At which strain along [11-20] under uniaxial stress does the volume per atom of AlGa2Ag3S6 (P31c) reach 18.19 Å³, within 0.01 Å³? This is determined here through PBEsol calculations in VASP. The admissible settings are limited to 0, +0.8, +1.6 and +2.4 %.

The search begins at +0.8 %, which gives 18.24 Å³. At this stage the result is too high. It is known that stretching a crystal usually gives it more volume. The search therefore moves to 0 %, where the value is 18.19 Å³. This lies within the tolerance, and the search ends here.